## Films that contain aluminium with a prescribed surface energy

This entry seeks, among 14 films that contain aluminium, one with a surface energy of 0.963 J/m², within 0.060 J/m². The surface energy is calculated for one candidate at a time with PET-OMAD-S+D3(BJ) in UPET. The table lists the mean nearest-neighbour distance for each candidate, known from earlier calculations.

| candidate | crystal structure | film | mean nearest-neighbour distance (Å) |
|---|---|---|---|
| AlGaInN3(11-20) | P3m1 | 9.8 Å | 1.908 |
| AlInO3(10-10) | P6_3/mmc | 11.3 Å | 1.907 |
| AlGa2As2P(11-20) | P3m1 | 5.9 Å | 2.379 |
| Al3AsPN(11-20) | P3m1 | 7.3 Å | 2.103 |
| YScAlN3(11-20) | P3m1 | 6.4 Å | 2.010 |
| ScAlIn2N4(010) | Cm | 3.4 Å | 1.903 |
| AlInP2(100) | Pmn2_1 | 4.0 Å | 2.354 |
| Al2SbP(11-20) | R3m | 14.4 Å | 2.413 |
| Al6SbAs3P2(10-10) | P31m | 6.0 Å | 2.381 |
| Al4SbAs3(010) | Cm | 6.2 Å | 2.459 |
| Al3SbAsP(010) | Cm | 6.1 Å | 2.406 |
| GaAlSb2(110) | I-42d | 17.4 Å | 2.620 |
| AlB2N3(100) | Imm2 | 8.2 Å | 1.575 |
| AlP(11-20) | wurtzite | 7.8 Å | 2.321 |

Within films that contain aluminium, earlier results link a larger mean nearest-neighbour distance to a lower surface energy in most cases, which guides the choice of candidates.

For AlP(11-20), the first candidate, the calculation gives 1.205 J/m².

Too high a value calls for a larger mean nearest-neighbour distance. The candidate Al4SbAs3(010), with 2.459 Å, is calculated next and gives 0.993 J/m².

This is the crystal the search was looking for, found after two runs.